Screening crystals that contain scandium by elastic constant C12

In this exercise, the elastic constant C12 of 12 crystals that contain scandium is calculated one candidate at a time, using MACE-MPA-0 in MACE 0.3.16, until one comes within 3.00 GPa of 56.70 GPa.

The following table gives the mean nearest-neighbour distance for each candidate, as found in earlier calculations.

| candidate | structure | mean nearest-neighbour distance (Å) |
|---|---|---|
| Sc2AlInN4 | P3m1 | 2.0332 |
| ScTi2BiO6 | R3 | 2.0569 |
| Y3ScB8 | P6/mmm | 2.1157 |
| YSc2AlN4 | R-3m | 2.2388 |
| Sc2CdPbO6 | P-6m2 | 2.1225 |
| Sc2Se2S | P-6m2 | 2.6326 |
| ScBiTeO2 | I4mm | 2.4136 |
| YSc2Ga2N5 | R-3m | 2.2228 |
| Sc3GaN | Pm-3m | 2.3718 |
| ScGa2InO6 | P-3m1 | 2.0026 |
| ScGaBi2O6 | R-3 | 2.1119 |
| Sc4GaIn | P-6m2 | 2.9383 |

To guide the choice, we rely on earlier results for crystals that contain scandium: where the mean nearest-neighbour distance is larger, the elastic constant C12 is mostly lower. The first candidate is Sc2CdPbO6, whose elastic constant C12 comes out at 189.21 GPa. This is too high, so the next candidate should have a larger mean nearest-neighbour distance: Sc4GaIn, with 2.9383 Å. It gives 54.84 GPa. That is within the tolerance, so the search ends here after two runs.